# Locating a chosen formation energy among crystals that contain indium

The search concerns 10 crystals that contain indium, and the goal is a formation energy of −1.39 eV/atom, within 0.08 eV/atom. With PBE in Quantum ESPRESSO, the candidates are calculated one at a time.

For every candidate the mean atomic mass is known in advance. The values are given below.

| candidate | mean atomic mass (u) |
|---|---|
| Al2Ga2InSb5 (R3m) | 91.70 |
| Y2AlInN4 (Cm) | 46.96 |
| In2CdSe4 (I-4) | 93.99 |
| AlGaIn4P6 (Cm) | 61.82 |
| InSb (Pmmn) | 118.29 |
| In4Si3GeO14 (R-3m) | 38.19 |
| In5AsP4 (Imm2) | 77.29 |
| ScInSi2O7 (C2) | 29.81 |
| In3CuSn (Cm) | 105.34 |
| GaIn5As6 (Pm) | 91.11 |

Within crystals that contain indium, earlier results show the formation energy mostly rising as the mean atomic mass does, so that a higher mean atomic mass points to a higher formation energy. This guides the selection.

For In3CuSn, the first candidate, the calculation gives 0.08 eV/atom. Being too high, the value points to a lower mean atomic mass. Accordingly, AlGaIn4P6 (61.82 u) is calculated next, giving −0.32 eV/atom. With the last value too high, In4Si3GeO14 is taken next, as its mean atomic mass (38.19 u) is lower. The calculation yields −1.98 eV/atom. A linear estimate from the two latest results places the target near a mean atomic mass of 46.59 u. Among the remaining candidates, Y2AlInN4 (46.96 u) is closest, and its result is −0.93 eV/atom. In this case the search yields no crystal that meets the requirement. According to the calculations and the rule that directed the choice of candidates, the mean atomic mass sought lies between 38.19 u and 46.96 u. None of the untried crystals has a value there. The closest of the results, −0.93 eV/atom, was obtained for Y2AlInN4 in the course of four runs.